## Adjustment of pressure to reach the required density of Ge (P6_3/mmc)

For Ge (P6_3/mmc), the pressure was sought at which the density equalled 5.466 g/cm³ to within 0.010 g/cm³. All runs used r2SCAN in VASP. Only the settings 0, 1.5, 3 and 4.5 GPa were available for runs.

The first run, at 0 GPa, gave 5.274 g/cm³. The last result was too low. The next setting, 3 GPa, was chosen on the side indicated by the fact that pressure raises the density. It gave 5.473 g/cm³. The tolerance was met, and the search ended here.